This part of the data set records a search for the biaxial strain in the (001) plane that brings the density of states near the Fermi level of HfVO4 (Cmmm) to 0.629 states/eV per atom, to within 0.003 states/eV per atom, using calculations with PBEsol in VASP 6.6.1. The settings available for runs are -3, -1.5, 0, +1.5 and +3 %, and each run uses exactly one of them.

The first run, at 0 %, gives 0.582 states/eV per atom.

Because the value falls short of the target and the right direction cannot be told from a single run, a second run is placed at −3 %, with the result 0.458 states/eV per atom.

A linear estimate from the last two runs places the target near +1.1 %, so the next run is made at the nearest available setting, +1.5 %. It yields 0.629 states/eV per atom.

With this the search was complete, since the result is within the tolerance.